For 14 crystals of three elements, the aim was to find one with a mean nearest-neighbour distance of 2.2200 Å, within 0.0400 Å. The mean nearest-neighbour distance was obtained one candidate at a time, with PBEsol in VASP. The candidates are listed below together with their mean atomic mass, known from before.

```
candidate	mean atomic mass (u)
FeNiAs (P-62m)	63.15
Mo2SiN (P4/mmm)	58.50
Sc4GaN5 (I4/mmm)	31.96
GaInP2 (P3m1)	61.62
NbVNi6 (Pmm2)	62.00
NbPO5 (Pnma)	29.12
MgCo2O3 (Cmc2_1)	31.69
MgGeO2 (Cmc2_1)	32.23
Mn2Co3Au3 (P-4m2)	109.70
KAg3Br4 (Pm-3m)	85.29
MgTiPt2 (P4/mmm)	115.58
PdPtGe (Pm)	124.71
SrPb3Te4 (Pm-3m)	152.45
Pd6Si2Ge (P-62m)	85.26
```

Earlier results for crystals of three elements show that those with a higher mean atomic mass mostly have a larger mean nearest-neighbour distance, and this was used to guide the choice of candidates.

For Pd6Si2Ge, the first candidate, the mean nearest-neighbour distance came out as 2.4660 Å. The result exceeded the target, and NbVNi6, whose mean atomic mass was 62.00 u, was chosen for its lower mean atomic mass. It gave 2.4526 Å. Too high a result was obtained, and the next candidate, MgGeO2, was picked for its lower mean atomic mass of 32.23 u. Its result is 1.9325 Å. The last two results, joined by a straight line, reach the target at a mean atomic mass of about 48.69 u. The candidate nearest to this, Mo2SiN (58.50 u), gave 2.3245 Å. Based on the runs so far and the rule that guided them, a mean atomic mass between 32.23 u and 58.50 u would be required. None of the remaining candidates lies in that interval, so the search has been ended. Mo2SiN came closest, at 2.3245 Å.